The aim of this part of the work was to locate the biaxial strain in the (100) plane for which the effective hole mass of YTaO4 (P2/c) equals 2.09 mₑ within a tolerance of 0.01 mₑ. The calculations were carried out with PBE in CP2K. The geometries underlying these results were relaxed with PBEsol in a preceding step. Since runs are possible only at 0, +1, +2 and +3 %, the answer is restricted to these values.

We began at +1 %, where the calculation yields 1.95 mₑ. The value is below the target, but a single point cannot reveal which way to move, so a further calculation at +2 % was performed. It gives 2.00 mₑ.

The straight line defined by the last two results crosses the target at approximately +3.8 %, so the next run was made at +3 %, the nearest available setting. It yields 2.09 mₑ. This is close enough to the target of 2.09 mₑ to fall within the tolerance, which ended the search.